The task is to find the strain along [0001] under uniaxial stress that brings the mean nearest-neighbour distance of Al2O3 (R-3) to 1.8528 Å within 0.0004 Å. To this end, calculations were performed with PBE+D3(BJ) in the unnamed code. It should be noted that results can be obtained only at -1, 0, +1 and +2 %.

The initial run was made at −1 % and produced 1.8503 Å. It is established that stretching a crystal usually moves its atoms apart. Given that the value so far is too low, the next setting to examine is +1 %, and its result is 1.8558 Å. A straight line through the last two runs reaches the target at about −0.1 %. The nearest available setting is 0 %, which gave 1.8530 Å. This lies within the tolerance of the target, and the search is concluded after three runs.